### ScInN2 (Cm): finding the right share of In replaced by Al for a target lattice parameter b

Here's the question. At what share of In replaced by Al does the lattice parameter b of ScInN2 (Cm) reach 3.1746 Å, within 0.0100 Å? We answer it with PBEsol calculations in VASP. The choices are 0, 33.3, 66.7 and 100 %. Those are the only settings we can run.

We start at 100 %. That gives 3.0436 Å. Too low at the extreme setting. So we can drop that end and look only the other way. 66.7 % is next. The result is 3.0920 Å.

A linear estimate from the last two runs says about 10 %. Closest available is 0 %. It gives 3.2341 Å. The straight line through the last two results reaches the target near 28 %. So next is 33.3 %, the closest we have. That gives 3.1713 Å. Close enough to 3.1746 Å. We can stop.